Calculations with SevenNet-l3i5 in SevenNet are used to find the share of Cd replaced by Zn at which MnCdTe2 (P312) has a lattice parameter c of 6.784 Å, within 0.010 Å. The set of permitted settings is limited to 0, 33.3, 66.7 and 100 %.

At 33.3 %, the first run yields 6.704 Å. The result lies below the target. To find the direction, a second run at 0 % is needed, and it gives 6.784 Å. With this result inside the tolerance, the workflow finishes after two runs.